Calculations with HSE06+D3 in VASP are used to determine the strain along [1-100] under uniaxial stress at which the uniaxial stress of MoS2 (R3m) comes to -2.538 GPa, within a tolerance of 0.500 GPa. The calculations, however, can only be carried out at -2, -1, +1 and +2 %, and at no other settings.

The first run, at -2 %, gives -4.818 GPa. The result up to this point is too low. It is known that more stretching needs more tensile stress, so the setting has to be shifted accordingly, and with -1 % the calculation gives -2.350 GPa. This lies within the tolerance of the target, so the search ends here.